Question: at which biaxial strain in the (0001) plane does the minimum direct gap of AlGaO3 (R3m) reach 2.38 eV, within 0.03 eV? Calculations with PBEsol in VASP 6.6.1 are used to answer it. Only the following settings can be checked: -2, -1, 0, +1 and +2 %.

At +1 %, the starting point, the result is 2.52 eV.

A second point is needed to find the direction, as the value is too high. At +2 % it is 2.39 eV.

This lies within tolerance of the target of 2.38 eV, and the search ends after two runs.